### Finding the strain along [001] under uniaxial stress that gives K2TaNbO6 (P4/mmm) a target minimum direct gap

For K2TaNbO6 (P4/mmm), the strain along [001] under uniaxial stress is changed until the minimum direct gap comes to 1.892 eV, within 0.006 eV. Method: PBE. Program: GPAW. Runs are available only at -2.4, -1.2, 0, +1.2 and +2.4 %.

Run 1 at 0 % gives 1.931 eV. The result is too high. One point does not give a direction. So the next run is at +1.2 %, giving 1.902 eV.

Right direction, but not far enough. So the next run is at +2.4 %. Result: 1.874 eV. Settings +1.2 % and +2.4 % bracket the target of 1.892 eV. Both miss the tolerance. +1.2 % comes closest, with 1.902 eV. The target would be reached at about +1.6 % on a straight line between them.